### Finding the biaxial strain in the (100) plane that gives Cu3Pt (C2/m) a chosen volume per atom

We asked at which biaxial strain in the (100) plane the volume per atom of Cu3Pt (C2/m) reaches 12.09 Å³, to within 0.02 Å³, and answered this with PBEsol calculations in VASP 6.6.1. Runs could be performed only at -2.25, -1.5, -0.75 and 0 %.

We started at 0 %, which gives 12.42 Å³.

Our value is too high. We know that stretching a crystal usually gives it more volume, so the next setting to try is -1.5 %, and it yields 12.20 Å³.

The linear estimate based on the last two runs is about -2.25 %. At -2.25 %, the nearest setting available, the result is 12.09 Å³.

With this, the target of 12.09 Å³ is met within the tolerance, and the search is finished after three runs.